### Finding a target defect formation energy among point defects in crystals that contain bismuth

Which of 14 point defects in crystals that contain bismuth has a defect formation energy of 1.965 eV, within 0.090 eV? The defect formation energy is calculated with PBE+D3(BJ) in VASP 6.6.1, one candidate at a time. Earlier calculations give the maximum shift of a host atom of each candidate. The table lists these values.

```
candidate	crystal structure	defect	max. shift of a host atom (Å)
BiSb3Te5S	Cm	Te vacancy (site 1 of 5), cell of 29 atoms	0.416
SnBi2Sb2Te7	P-3m1	Bi vacancy, cell of 35 atoms	0.182
BiSbTe2Se	R3m	Bi-on-Sb antisite, cell of 35 atoms	0.076
Bi4SeS	P-3m1	S vacancy, cell of 35 atoms	0.206
Bi3SbTe6	R3m	Bi-on-Te antisite (site 4 of 6), cell of 30 atoms	0.074
BiSb3Te5Se	R3m	Sb-on-Te antisite (site 2 of 5), cell of 30 atoms	0.116
BiSb3Te3Se3	R3m	Sb-on-Se antisite (next to 3 Bi and 3 Sb), cell of 30 atoms	0.119
BiSb3Te6	R3m	Bi-on-Sb antisite (site 1 of 3), cell of 30 atoms	0.075
BiTeCl	P6_3mc	Bi-on-Te antisite, −1% biaxial strain in the (0001) plane, cell of 24 atoms	0.068
BiSbTe2S	R3m	Sb-on-S antisite, cell of 35 atoms	0.155
PbBi4Te7	P-3m1	Te vacancy (site 3 of 4), cell of 35 atoms	0.215
Bi2SbTe3	P3m1	Sb-on-Bi antisite (site 2 of 4), cell of 36 atoms	0.058
Bi5SbTe6	P3m1	Te vacancy (site 3 of 6), cell of 35 atoms	0.175
InBi2SbTe6	R3m	Te-on-Bi antisite (site 1 of 2), cell of 30 atoms	0.083
```

In earlier results for point defects in crystals that contain bismuth, the maximum shift of a host atom and the defect formation energy mostly rise together. A larger maximum shift of a host atom thus points to a higher defect formation energy. This guides the choice.

The Sb-on-S antisite in BiSbTe2S is calculated first. It gives 1.735 eV. Since the result is too low, the Bi vacancy in SnBi2Sb2Te7 comes next. Its maximum shift of a host atom of 0.182 Å is larger. The calculation gives 2.020 eV. This is the crystal that was looked for. The search took two runs.